At what biaxial strain in the (001) plane does ZrO2 (I4_1/amd) have a birefringence of -0.0358, within 0.0008? PBEsol runs in Quantum ESPRESSO are used to find out. At -1.5, 0, +1.5 and +3 % a run is possible, and at no other setting.

A first calculation at 0 % returns -0.0475.

Below target. A second run at -1.5 % is needed to see the direction, and it gives -0.0523.

The last two results, joined by a straight line, point to about +3.7 %. At +3 %, the closest setting, the value is -0.0354.

This lies within the tolerance. Done in three runs.